At which isotropic strain does the band gap of Ba4Sb2O (I4/mmm) reach 0.07 eV, within 0.03 eV? Calculations with PBEsol in the unnamed plane-wave code answer this. Calculations are available only at -5.75, -2.99, 0 and +2.1 %.

At 0 %, the first run gives 0.53 eV. A second run is needed to find the direction, as the value is too high. At -2.99 % it gives 0.32 eV. A straight line through the last two runs reaches the target at about -6.5 %. The nearest available setting, -5.75 %, gives 0.08 eV. The search therefore ends, since the result is within the tolerance.